## Searching films that contain indium for a target ionisation energy

The aim is to find, among 9 films that contain indium, a crystal whose ionisation energy is 6.635 eV within 0.050 eV. We use PBE in GPAW and calculate one candidate at a time.

From earlier calculations, the candidates have the following mean nearest-neighbour distances.

```
candidate        crystal structure                     film  mean nearest-neighbour distance (Å)
Ga4InAs5(100)                 Imm2                    6.2 Å                               2.5056
In2TeS(100)                 Pmn2_1                    4.3 Å                               2.5921
GaInS3(10-10)                  R32                    3.7 Å                               2.3936
GaInTeSe(100)                   C2                    8.4 Å                               2.6427
GaInSbAs(11-20)               P3m1                    4.4 Å                               2.5405
In5As2P3(100)                 Imm2                    8.6 Å                               2.5733
AlInAsP(11-20)                P3m1                    8.2 Å                               2.4488
InTlI2(010)                      –  12 Å, Tl at the surface                               3.3746
AlInO3(100)                   C2/m                   12.8 Å                               1.8664
```

The choice is guided by a trend seen in earlier results for films that contain indium: a larger mean nearest-neighbour distance mostly means a lower ionisation energy.

For Ga4InAs5(100), the first candidate, the ionisation energy is 5.011 eV. The result is below the target. Next is AlInO3(100), with a smaller mean nearest-neighbour distance of 1.8664 Å, which gives 6.631 eV. This crystal meets the target of 6.635 eV, so the search stops after two runs.